The task was to find, among 16 crystals that contain antimony, one whose Debye temperature was 159.21 K within 10.00 K. Candidates were calculated one at a time with r2SCAN+rVV10 in the unnamed code.

Below is the mean atomic mass of each candidate, which was known before the search.

| candidate | mean atomic mass (u) |
|---|---|
| In6SbAs2P3 (P31m) | 87.79 |
| Bi5Sb3 (R3m) | 176.27 |
| In2SbP (P3m1) | 95.59 |
| Y4Ni3PtSb4 (P-43m) | 101.15 |
| SrBiSbO6 (P312) | 57.15 |
| PbSb2O6 (R3) | 60.75 |
| RuSb2 (Pnnm) | 114.86 |
| YPtSb (half-Heusler) | 135.25 |
| YNiSb (half-Heusler) | 89.79 |
| Ca4Sb2O (I4/mmm) | 59.98 |
| Y4NiPt3Sb4 (P-43m) | 123.88 |
| SrSb2O6 (P-31m) | 47.46 |
| Y2NiPtSb2 (P-4m2) | 112.52 |
| AlGaSbAs (R3m) | 73.35 |
| ScPb2SbO6 (P4/mmm) | 67.71 |
| PbSbS2Br (C2/m) | 94.60 |

In earlier results for crystals that contain antimony, the Debye temperature was mostly lower when the mean atomic mass was higher. The candidates were chosen with this in mind. We started with SrSb2O6, which gave 418.76 K. Too high: the next choice was YPtSb, whose mean atomic mass was higher at 135.25 u. The result was 276.75 K. The value exceeded the target, so we moved to a higher mean atomic mass and took Bi5Sb3 (176.27 u), which gave 156.47 K. This crystal was the one sought, which ended the search.